For AlF3 (ReO3 type), we search for the strain along [001] under uniaxial stress that gives a volume per atom of 11.895 Å³ within 0.020 Å³, calculating each setting with PET-OMat-S in UPET 0.3.1. Keep in mind that calculations are available only at -1.5, 0, +1.5 and +3 %, so the answer has to be one of these settings.

We start at 0 % and obtain 12.043 Å³.

So far the result is too high. Recall that stretching a crystal usually gives it more volume. Following that, we try −1.5 % next and obtain 11.903 Å³. This is within the tolerance, so the search stops here.